## A screen of crystals of space group R3 by density

The target is a density of 12.867 g/cm³, within 0.100 g/cm³. There are 12 crystals of space group R3 to choose from. Candidates are calculated one by one, using MACE-MPA-0 in MACE. The mean atomic mass is already available for all candidates. The table gives it.

| candidate | mean atomic mass (u) |
|---|---|
| Mg2NbGeO6 | 31 |
| Ni2PtTeO6 | 54 |
| ScAl3O6 | 22 |
| Ti4Si3Ge | 44 |
| LaSc3O6 | 37 |
| NbAgS3 | 59 |
| Na2Li2TaNb3O12 | 36 |
| ScAl2GaO6 | 26 |
| Fe4Si3C | 40 |
| Al2GaInSe6 | 71 |
| Ir3RuSi3Ge | 104 |
| AlGaIn2O6 | 42 |

Earlier results for crystals of space group R3 show a trend. Those with a higher mean atomic mass mostly have a higher density. This guides the choice.

The search begins with ScAl2GaO6. The density is 4.486 g/cm³. Too low. The next candidate needs a higher mean atomic mass. That is Ir3RuSi3Ge, at 104 u. Its result is 12.884 g/cm³. That is close enough to 12.867 g/cm³. So this crystal is the answer. It took two runs.